Among 12 crystals of three elements, a crystal is sought whose effective hole mass lies within 0.06 mₑ of 0.32 mₑ. The effective hole mass is obtained candidate by candidate from r2SCAN calculations in the unnamed plane-wave code.

For each candidate, the minimum direct gap has been determined in earlier calculations. These values are as follows.

| candidate | structure | minimum direct gap (eV) |
|---|---|---|
| Zn5Te4Se | R3m | 1.18 |
| HfGe5N8 | R-3m | 1.39 |
| LaScO3 | P-6m2 | 2.40 |
| K3Li3Bi2 | P-6m2 | 0.59 |
| LiNbO2 | P6_3/mmc | 1.84 |
| MgZn5Se6 | Pmm2 | 2.04 |
| NbBiO4 | Cmc2_1 | 3.15 |
| Ga4P3N | P-4m2 | 0.91 |
| GaInAs2 | Pmn2_1 | 0.34 |
| Si4Ge5Sn | I-4m2 | 0.44 |
| MgTiO3 | C2/m | 3.32 |
| TiNiGe | half-Heusler | 1.65 |

Earlier results for crystals of three elements show that those with a larger minimum direct gap mostly have a larger effective hole mass, and this guides the choice of candidates.

The first candidate is Si4Ge5Sn, whose effective hole mass comes out as 0.14 mₑ.

Because the result is too low, a candidate with a larger minimum direct gap followed, namely K3Li3Bi2 with 0.59 eV. The calculated value is 0.32 mₑ.

This identifies the crystal sought, and no further candidates need to be examined.